**Screening boron vacancies by defect formation energy**

To find which of 10 boron vacancies reaches a defect formation energy of 3.35 eV within 0.09 eV, calculations with SevenNet-l3i5 in SevenNet are made candidate by candidate. For each candidate, earlier calculations give the outward shift of the neighbours shown in the table.

| candidate | crystal structure | defect | mean outward shift of neighbours (Å) |
|---|---|---|---|
| B6PN5 | R3 | B vacancy (site 4 of 4), cell of 47 atoms | 0.253 |
| B3AsP2 | Pmm2 | B vacancy (site 3 of 4), cell of 23 atoms | -0.011 |
| Zr2HfMoB8 | Pmmm | B vacancy (site 1 of 2), cell of 23 atoms | 0.070 |
| AlB5Sb6 | P3m1 | B vacancy (site 5 of 5), cell of 47 atoms | -0.036 |
| Ni2B | I4/mcm | B vacancy, cell of 23 atoms | 0.002 |
| BaB6 | R-3m | B vacancy, +3% biaxial strain in the (111) plane, cell of 27 atoms | 0.116 |
| BP | wurtzite | B vacancy, cell of 35 atoms | 0.021 |
| B2SbAs | R3m | B vacancy (next to 3 As and 1 Sb), cell of 31 atoms | -0.030 |
| Al3GaB2N6 | Cm | B vacancy (site 2 of 2), cell of 35 atoms | 0.336 |
| HfB2 | P6/mmm | B vacancy, cell of 23 atoms | 0.079 |

Since earlier results for boron vacancies show a larger outward shift of the neighbours mostly going with a higher defect formation energy, the candidates are chosen accordingly.

1. To begin with, the B vacancy in BP is calculated and yields 1.65 eV.
2. Too low a result calls for a larger outward shift of the neighbours, and the B vacancy in BaB6, with 0.116 Å, gives 2.14 eV.
3. With the result below the target, the B vacancy in B6PN5 is chosen for its larger outward shift of the neighbours of 0.253 Å. It gives 3.31 eV.

Since this is within the tolerance of the target value, this crystal is the one that was looked for, found after three runs.